Screening crystals of four elements for a target mean nearest-neighbour distance

To find a crystal among 13 crystals of four elements with a mean nearest-neighbour distance of 2.38 Å, within 0.02 Å, the candidates were calculated one by one with PET-OMAD-S, using UPET.

For all candidates, the mean atomic mass had already been established. It is listed below.

```
candidate     structure  mean atomic mass (u)
Ga2InBi2Sb         P3m1                132.33
AlGaBiAs           Pmm2                 95.15
YSc3B2N6             Cm                 27.45
Cs2Au2Br3Cl3       Fmm2                100.58
Pd2TeSe2S          P2_1                 88.41
Al5InAsP5            R3                 39.96
SrHfSb2Se2         P4mm                111.26
Cd3SnTe2Se2        C2/m                108.64
In4Sb2AsP           R3m                101.09
ZnHg3Te2Se2          Cm                135.04
Al3GaSb2As2         R3m                 68.00
Al2Ga2As3P         Amm2                 56.14
GaInAg2Te4         Fmm2                113.84
```

In selecting candidates, I relied on the trend found earlier for crystals of four elements: those with a higher mean atomic mass mostly showed a larger mean nearest-neighbour distance.

The calculation for Al3GaSb2As2, the first candidate, gave 2.52 Å.

The result was too high. A candidate with a lower mean atomic mass was therefore chosen, Al2Ga2As3P at 56.14 u, and it gave 2.41 Å.

Since the result was too high, the next candidate was chosen with a lower mean atomic mass. This was Al5InAsP5 (39.96 u), which gave 2.39 Å.

This was the crystal that had been sought, and the search ended there.